Which of 10 crystals of space group I-42m has a minimum direct gap of 3.252 eV, within 0.070 eV? To answer this, the minimum direct gap was calculated for one candidate at a time with r2SCAN in the unnamed plane-wave code.

Earlier calculations provide the mean nearest-neighbour distance of each candidate, as given in the table below.

\begin{tabular}{lr}
\hline
candidate & mean nearest-neighbour distance (Å) \\
\hline
Zn2AlAgTe4 & 2.6559 \\
Mg2GaCuSe4 & 2.4648 \\
ZnAl2Se4 & 2.4165 \\
Mg2GaAgS4 & 2.3596 \\
SrTi2PbO6 & 2.1084 \\
Mg2ZnCdSe4 & 2.5150 \\
BaCaSn2O6 & 2.1704 \\
SrZrAl2O6 & 1.9785 \\
Li2HgSiTe4 & 2.6195 \\
K3NbO8 & 1.8310 \\
\hline
\end{tabular}

Earlier results for crystals of space group I-42m show that those with a larger mean nearest-neighbour distance mostly have a smaller minimum direct gap. This trend guided the choice of candidates.

1. The search opens with Mg2GaCuSe4, whose minimum direct gap comes out at 1.431 eV.
2. Below target. Next is K3NbO8, chosen for its smaller mean nearest-neighbour distance (1.8310 Å), with the result 3.434 eV.
3. The linear estimate based on the last two results is a mean nearest-neighbour distance of about 1.8886 Å. Of the candidates not yet calculated, SrZrAl2O6 (1.9785 Å) lies nearest and yields 3.275 eV.

Hence this crystal is the one being looked for, and no further candidates need to be examined.